# Selection of crystals that contain iodine with a given maximum zone-centre phonon frequency without LO shift

We search 10 crystals that contain iodine for a maximum zone-centre phonon frequency without LO shift of 566.1 cm⁻¹, within 20.0 cm⁻¹, calculating one candidate at a time with PET-OMat-S in UPET 0.3.1. The mean atomic mass of each candidate is already known and is listed below.

```
candidate    structure  mean atomic mass (u)
Rb2Ge2I3Cl3       Pmmm                  80.3
Ni2AsI             R3m                  79.8
CoNiPI            P3m1                  68.9
Li6I3N            I4/m                  43.6
Co2IN             P3m1                  64.7
LuCuIN            P3m1                  94.9
Na3I2Br          P-6m2                  67.1
ZnCuIN             R3m                  67.5
RbNaSn2I6       P4/mmm                 110.7
MgCuPI          P4/mmm                  61.4
```

Among crystals that contain iodine, a higher mean atomic mass has mostly gone with a lower maximum zone-centre phonon frequency without LO shift in earlier results, and the search uses this as a guide.

1. The search begins with ZnCuIN. Its maximum zone-centre phonon frequency without LO shift is 320.5 cm⁻¹.
2. Being below the target, this calls for a lower mean atomic mass. Li6I3N, at 43.6 u, gives 583.7 cm⁻¹.

The target of 566.1 cm⁻¹ is met by Li6I3N, with 583.7 cm⁻¹. The search took two runs.